The task is to find, among 10 films with (001) faces that contain chlorine, a crystal whose surface energy is 0.17 J/m², with a tolerance of 0.01 J/m². Each candidate is calculated in turn using PBEsol in Quantum ESPRESSO. Previous calculations provide the mean nearest-neighbour distance of each candidate, and the table below gathers them together.

| candidate | crystal structure | film | mean nearest-neighbour distance (Å) |
|---|---|---|---|
| KCl(001) | rock salt | 15.6 Å | 3.1027 |
| Na5Br2Cl3(001) | C2/m | 12.8 Å | 2.7637 |
| BaCl2(001) | Pnma | 18.7 Å | 3.0506 |
| Hg2P3Cl(001) | C2/c | 11.2 Å | 2.3990 |
| AgCl(001) | rock salt | 10.9 Å | 2.6932 |
| LiCl(001) | rock salt | 15.4 Å | 2.4852 |
| CaCl2(001) | Pnnm | 10.3 Å | 2.6383 |
| BiSeCl(001) | Pnma | 11.2 Å | 2.7979 |
| NaCl(001) | rock salt | 5.6 Å | 2.7667 |
| CsCl(001) | rock salt | 10.3 Å | 3.4092 |

Within films with (001) faces that contain chlorine, earlier calculations suggest that a larger mean nearest-neighbour distance usually comes with a lower surface energy. That tendency guides which candidate is tried next.

The search begins with AgCl(001), for which the calculation gives 0.20 J/m². That is too high, so the next candidate is a crystal with a larger mean nearest-neighbour distance: Na5Br2Cl3(001), whose mean nearest-neighbour distance is 2.7637 Å. It gives 0.22 J/m². The result for Na5Br2Cl3(001) runs against the expected tendency and moves away from the target. Other things besides mean nearest-neighbour distance must play a part, so the search continues. Since the value exceeds the target, the next candidate should have a larger mean nearest-neighbour distance. This is BiSeCl(001), at 2.7979 Å, which yields 0.10 J/m². Since the value falls short of the target, the next candidate should have a smaller mean nearest-neighbour distance. This is NaCl(001), at 2.7667 Å, which yields 0.16 J/m². That matches the target, 0.17 J/m², and the search ends here.